## Finding the biaxial strain in the (100) plane at which Sb2Se3 (Pnma) reaches a given density

At which biaxial strain in the (100) plane does the density of Sb2Se3 (Pnma) come to 5.624 g/cm³, within 0.005 g/cm³? This is found out here by a series of calculations with rVV10, carried out in the unnamed plane-wave code. Runs are restricted to a fixed set of settings, namely -3, -2, -1 and 0 %.

To begin with, a calculation is made at 0 %. It gives 5.531 g/cm³.

The result obtained so far is too low. This can be corrected by using the fact that stretching a crystal usually lowers its density. On that basis -2 % is chosen, giving 5.609 g/cm³.

The last step went in the right direction but not far enough. The next run is therefore made further on, at -3 %, and gives 5.635 g/cm³.

Settings -3 % and -2 % are neighbours, and their results enclose the target, 5.624 g/cm³. Neither of them is close enough, so the search ends without a match. The best result, 5.635 g/cm³, is given by -3 %. By linear interpolation, the target would be reached at about -2.6 %.